Our question is at what shear strain between [001] and [100] the mean nearest-neighbour distance of CuAg2Sn (Pmn2_1) reaches 2.766 Å, allowing a tolerance of 0.003 Å. To answer it, we run calculations with PET-OMAD-S in UPET 0.3.1. Only 0, +2.25, +4.5 and +6.75 % are available as settings for the runs, and any answer must be chosen from among them.

To get started, we calculate at +6.75 % and obtain 2.745 Å. Since the first run sat at the edge of the available settings and its value was too low, all remaining candidates lie on one side. Of these, +2.25 % comes next, and it gives 2.791 Å.

A linear estimate from the last two runs points to roughly +4.7 %. The nearest setting we can use is +4.5 %, which gives 2.768 Å. The result lies within the tolerance, which means the search is finished. Reaching 2.766 Å took three runs.